**Density of GaInSb2 (Cm) tuned by biaxial strain in the (100) plane**

Aim of this series: the biaxial strain in the (100) plane giving GaInSb2 (Cm) a density of 5.647 g/cm³ within 0.020 g/cm³, found from runs with PBEsol in VASP. Only the settings -2.4, -1.2, 0, +1.2 and +2.4 % were available for runs.

The first run, at +1.2 %, gave 5.546 g/cm³. So far the result was too low. It is known that stretching a crystal usually lowers its density. On that basis −1.2 % was chosen next. It gave 5.739 g/cm³.

The last two results, joined by a straight line, put the target near −0.1 %. The next run was at 0 %, the closest available, and gave 5.640 g/cm³. That met the target within the tolerance. The search was closed after three runs.